# Finding the shear strain between [1-100] and [0001] that gives SrMg4Ti (P-6m2) a target mean nearest-neighbour distance

We determine the shear strain between [1-100] and [0001] at which SrMg4Ti (P-6m2) has a mean nearest-neighbour distance of 2.889 Å. The tolerance is 0.001 Å. Calculations use LDA as implemented in VASP. Calculations are available only at 0, +1.5, +3 and +4.5 %.

We start at 0 %. This gives 2.896 Å. The opening run, at an extreme setting, returns too high a value. This leaves settings on one side only. With +3 %, the result is 2.889 Å. With this result inside the tolerance, the search stops.